The task is to find which of 13 crystals of space group R3m has a maximum zone-centre phonon frequency without LO shift of 236.43 cm⁻¹, to within 20.00 cm⁻¹. We work through the candidates one by one. The calculations use SevenNet-0 in SevenNet 0.13.0.

For each candidate, the bulk modulus is already known from earlier calculations. The table shows these values.

\begin{tabular}{lr}
\hline
candidate & bulk modulus (GPa) \\
\hline
Si4GeSnC4 & 147 \\
Zn4HgS5 & 64 \\
NaGdSeS & 38 \\
Mg4Zn4Se3S5 & 57 \\
MnInAsSe & 47 \\
ZrHfSeC & 145 \\
NiSnSb2 & 50 \\
TaSi7C8 & 205 \\
InAuTeSe & 24 \\
Mg2Hg3SeS4 & 47 \\
AlAgSeO & 54 \\
Al3In5P8 & 65 \\
Al4InN5 & 186 \\
\hline
\end{tabular}

Among crystals of space group R3m, a higher bulk modulus mostly goes with a higher maximum zone-centre phonon frequency without LO shift. This is known from earlier results. It guided my choice. Our first candidate is ZrHfSeC, with a calculated maximum zone-centre phonon frequency without LO shift of 430.58 cm⁻¹. That value is too high. We move to a lower bulk modulus and take Al3In5P8, whose bulk modulus is 65 GPa. The result is 412.63 cm⁻¹. Since the result is too high, we look for a lower bulk modulus. InAuTeSe has 24 GPa. Its result is 185.65 cm⁻¹. The last two results give a linear estimate of about 33 GPa for the bulk modulus. Among those left, NaGdSeS is nearest, at 38 GPa. It gives 228.40 cm⁻¹. This result is within the tolerance, so the search is over. This is the crystal we wanted.